We look for the biaxial strain in the (010) plane that brings the volume per atom of Li12Mn4SO11 (Amm2) to 10.96 Å³, within 0.02 Å³, using PBEsol calculations in the unnamed code. We can compute the crystal only at 0, +1, +2 and +3 %.

We start at 0 % and obtain 10.47 Å³.

So far the result is too low, and physics points the way: stretching a crystal usually gives it more volume. The search therefore tries +1 % and obtains 10.64 Å³.

A linear estimate places the target around +2.9 %. We take the nearest setting, +3 %, and obtain 10.96 Å³.

That meets the target of 10.96 Å³ within the tolerance, so no further runs are needed.

The table below lists every run described above, in the order we carried them out.

```
strain (%),volume per atom (Å³)
0,10.47
1,10.64
3,10.96
```